## Target mean nearest-neighbour distance of NbW2Mo (Pm): search over pressure

Calculations with PBE in CP2K were used to determine the pressure at which the mean nearest-neighbour distance of NbW2Mo (Pm) reaches 2.7543 Å, within 0.0010 Å. No settings other than 0, 2, 4 and 6 GPa were considered in the calculations.

The first run, at 0 GPa, gives 2.7611 Å.

The next run used 2 GPa, which gave 2.7544 Å. This setting was chosen on the side indicated by physics, since pressure usually brings the atoms closer together and the preceding value was too high. The deviation from the target is within the tolerance. The search was therefore closed.